## A search among crystals of space group P-6m2 that contain germanium for a prescribed density of states near the Fermi level

This search examines 10 crystals of space group P-6m2 that contain germanium for a density of states near the Fermi level of 1.35 states/eV per atom, with a tolerance of 0.04 states/eV per atom. Each candidate is calculated individually with PBEsol, using CP2K.

Earlier calculations provide the volume per atom for every candidate, as given in the following table.

```
candidate  volume per atom (Å³)
LaGePb                   28.697
Ni4PtGe                  12.021
LaCdGe                   25.503
V6SiGe                   13.164
TaPt4Ge                  15.752
Pt4GePb                  16.899
CaScGeH                  19.159
V6GeSn                   14.420
BaAlGe                   28.517
CaYGeH                   22.141
```

Earlier results for crystals of space group P-6m2 that contain germanium show that those with a larger volume per atom mostly have a lower density of states near the Fermi level. This guides the choice of candidates. The first candidate is V6SiGe, with a calculated density of states near the Fermi level of 1.20 states/eV per atom. The value is below the target. A smaller volume per atom is therefore sought, and Ni4PtGe (12.021 Å³) is calculated next, giving 1.34 states/eV per atom. It is thus the crystal that was sought, and the search ends here.